# Finding the pressure that gives Zn2CdHgS4 (P3m1) the wanted band gap

In this exercise, the pressure is varied until the band gap of Zn2CdHgS4 (P3m1) lies within 0.009 eV of 1.105 eV. The band gap is calculated with r2SCAN+D3(BJ) in GPAW 26.7.0. The crystal structures were relaxed beforehand with PBE, a different method from the one used for these values. Runs can only be set up at the following settings: 0, 2, 4, 6 and 8 GPa.

The first run, at 8 GPa, gives 1.287 eV.

Since the starting setting was an extreme one and its result came out too high, the search can only move in one direction. Trying 6 GPa gives 1.254 eV.

Right direction, but not far enough yet. A run at 2 GPa gives 1.162 eV.

Next, a linear estimate from the last two runs gives about −0.5 GPa, so the run is made at 0 GPa. It gives 1.099 eV.

With this, the result is within the tolerance and we stop after four runs.